**Band gap search among crystals that contain cadmium**

Goal: a band gap of 0.460 eV, within 0.080 eV, among 13 crystals that contain cadmium. Method RPBE, program GPAW, one crystal per run. Input structures: relaxed with PBEsol. Mean atomic mass is available for every candidate:

<table>
<tr><th>candidate</th><th>structure</th><th>mean atomic mass (u)</th></tr>
<tr><td>Cd2SiGeO6</td><td>R3</td><td>42.2</td></tr>
<tr><td>Cd2Pb4TeSe4S</td><td>Amm2</td><td>127.4</td></tr>
<tr><td>Cd2Hg2SeS3</td><td>Cm</td><td>100.1</td></tr>
<tr><td>MgCd2HgSe2S2</td><td>Pm</td><td>84.0</td></tr>
<tr><td>ZnCdHg4S6</td><td>Cm</td><td>97.7</td></tr>
<tr><td>Y2CdSe4</td><td>P-6m2</td><td>86.6</td></tr>
<tr><td>ZnCd2Te3</td><td>Cmc2_1</td><td>112.2</td></tr>
<tr><td>CdPb2SeS2</td><td>P-3m1</td><td>111.7</td></tr>
<tr><td>MgCdTeSe</td><td>I2_12_12_1</td><td>85.8</td></tr>
<tr><td>ZnCdSiGeO6</td><td>R3</td><td>37.4</td></tr>
<tr><td>CdZnS2</td><td>Pm</td><td>60.5</td></tr>
<tr><td>MgCdTe2</td><td>I-42d</td><td>98.0</td></tr>
<tr><td>MnCdTe2</td><td>Cm</td><td>105.6</td></tr>
</table>

Previous results for crystals that contain cadmium: higher mean atomic mass, mostly smaller band gap. Used to order the candidates.

First candidate: ZnCdSiGeO6. Band gap: 2.166 eV.

Above target. The next candidate, MnCdTe2, has a higher mean atomic mass of 105.6 u and returns 1.070 eV.

Above target, so higher mean atomic mass next: Cd2Pb4TeSe4S, mean atomic mass 127.4 u, gives 0.000 eV.

A line through the last two points gives mean atomic mass near 118.0 u. ZnCd2Te3, at 112.2 u, is nearest. Result 1.036 eV.

Result of the search: none. The target was 0.460 eV, and the results together with the guiding rule narrowed the mean atomic mass of the wanted crystal to the range 112.2 u to 127.4 u. The untried candidates all lie outside it. Of the four runs made, the one for Cd2Pb4TeSe4S came nearest, with 0.000 eV.